## Lattice parameter c of Ti2O (CdI2 type) as a function of share of O replaced by N

At which share of O replaced by N does Ti2O (CdI2 type) reach a lattice parameter c of 4.7977 Å, within 0.0020 Å? This is determined by calculations with r2SCAN+rVV10 in the unnamed plane-wave code. No runs are provided outside the set 0, 5.56, 11.11 and 25 %.

At 25 %, the first calculation yields 4.7635 Å.

Result of the first run, at an extreme setting: too low. Settings on one side are therefore excluded, and 5.56 % is run next. It gives 4.7909 Å.

A linear estimate based on the last two runs gives 0.7 %. The closest available setting is 0 %. It yields 4.7966 Å.

That lies within the tolerance, so no further runs are made.